Among films that contain gallium, a crystal with the wanted electron affinity

Out of 12 films that contain gallium, we want the one with an electron affinity of 4.624 eV within 0.030 eV. The electron affinity comes from r2SCAN calculations in VASP, done candidate by candidate.

From earlier calculations we already know the band gap of every candidate. Here they are:

```json
[
  {"candidate": "AlGaSbAs(11-20)", "crystal structure": "P3m1", "film": "6.3 Å", "band gap (eV)": 0.687},
  {"candidate": "Ga2PN(11-20)", "crystal structure": "R3m", "film": "5.3 Å", "band gap (eV)": 0.953},
  {"candidate": "AlGaIn2P4(010)", "crystal structure": "Cm", "film": "10.0 Å", "band gap (eV)": 1.399},
  {"candidate": "AlGa2P3(100)", "crystal structure": "C2", "film": "17.3 Å", "band gap (eV)": 1.441},
  {"candidate": "LiGaSe2(110)", "crystal structure": "I-42d", "film": "4.2 Å", "band gap (eV)": 3.001},
  {"candidate": "Ga2In2AsN3(11-20)", "crystal structure": "R3m", "film": "5.3 Å", "band gap (eV)": 0.539},
  {"candidate": "Ga5As4P(100)", "crystal structure": "Imm2", "film": "6.0 Å", "band gap (eV)": 0.549},
  {"candidate": "AlGaInN3(100)", "crystal structure": "P2_1", "film": "9.8 Å", "band gap (eV)": 1.706},
  {"candidate": "Al3Ga2As5(11-20)", "crystal structure": "R3m", "film": "8.0 Å", "band gap (eV)": 1.423},
  {"candidate": "Al2GaBi3(010)", "crystal structure": "Imm2", "film": "20.2 Å", "band gap (eV)": 0.238},
  {"candidate": "AlGa2AsP2(11-20)", "crystal structure": "P3m1", "film": "7.9 Å", "band gap (eV)": 1.503},
  {"candidate": "Ga5Sb2As2P(11-20)", "crystal structure": "R3m", "film": "8.2 Å", "band gap (eV)": 1.127}
]
```

A useful guide for films that contain gallium: in earlier results, a larger band gap mostly came with a smaller electron affinity. We choose candidates with this in mind.

The first candidate is AlGa2AsP2(11-20). Its electron affinity comes out as 4.106 eV. Below target, so we go to Ga5As4P(100), whose band gap is smaller at 0.549 eV. Result: 4.781 eV. The linear estimate says a band gap of about 0.771 eV. We pick AlGaSbAs(11-20), whose band gap of 0.687 eV is the closest available, and obtain 4.606 eV. The result lies within the tolerance, so this crystal is the one we wanted.